The density of Zr2TiGeO8 (Cm) should come to 4.651 g/cm³, within 0.007 g/cm³. I searched for the biaxial strain in the (100) plane that does this, using LDA in SIESTA 5.4.2. We can only run it at 0, +1, +2 and +3 %.

I began with a run at +2 %. It came out at 4.555 g/cm³.

The value so far is too low. We know that stretching a crystal usually lowers its density. So I tried 0 % next. It gives 4.647 g/cm³. This lies within the tolerance of the target. The search took two runs.